The question is at which biaxial strain in the (111) plane the mean nearest-neighbour distance of BP (zinc blende) reaches 1.922 Å, within 0.003 Å. Calculations with GFN1-xTB in tblite answer it. Only the settings -4.5, -3, -1.5 and 0 % are available for runs.

At -1.5 % the result is 1.960 Å. It is known that stretching a crystal usually moves its atoms apart. The value reached so far is too high. The next run therefore uses -3 %. Its result is 1.940 Å. A straight line through the last two runs reaches the target at about -4.3 %. The nearest available setting is -4.5 %. It gives 1.921 Å. This is close enough to the target. No further runs are needed.